The volume per atom of InAs (zinc blende) is to be brought to 30.47 Å³, within 0.02 Å³, by choosing the strain along [110] under uniaxial stress. Calculations use BEEF-vdW in VASP. Only the settings 0, +0.8, +1.6 and +2.4 % are available for calculation.

The first run, at 0 %, gives 30.26 Å³. The last result was too low. The relevant physical fact is that stretching a crystal usually gives it more volume. Accordingly, +1.6 % was chosen next. This run gave 30.48 Å³. The target is met within the tolerance. The search ends with this run. Interpolating between the runs, the exact target of 30.47 Å³ lies at about +1.527 %.